The task is to find which of 11 crystals that contain aluminium has a band gap of 0.705 eV, within 0.070 eV. The band gap is calculated for one candidate at a time with RPBE+D3 in VASP. For each candidate, the mean nearest-neighbour distance is available from earlier work and is summarised here.

```
candidate           mean nearest-neighbour distance (Å)
Al4SbAs3 (P3m1)                                   2.498
AlBP2 (P-4m2)                                     2.120
AlInAs2 (Pmn2_1)                                  2.510
AlGaIn2Se6 (P-6m2)                                2.599
Al2CdTe4 (I-4)                                    2.675
InAlSb2 (R3m)                                     2.725
InAlSb2 (P-4m2)                                   2.737
Al2GaInO6 (R3)                                    1.920
AlInSbP (R3m)                                     2.573
Al4SeS3 (P3m1)                                    2.360
InAlN2 (Pmn2_1)                                   1.957
```

For crystals that contain aluminium, previous results indicate that the band gap is mostly smaller when the mean nearest-neighbour distance is larger. This is used to order the candidates.

The search began with AlGaIn2Se6. Its band gap came out as 0.000 eV. The result falls short of the target. The next candidate is therefore Al4SeS3, whose mean nearest-neighbour distance is smaller at 2.360 Å. Its result was 1.395 eV. A linear estimate from the last two results placed the target at a mean nearest-neighbour distance of about 2.478 Å. The nearest candidate left was Al4SbAs3 (2.498 Å), which gave 0.665 eV. This identifies the crystal in question, and no further candidates were examined.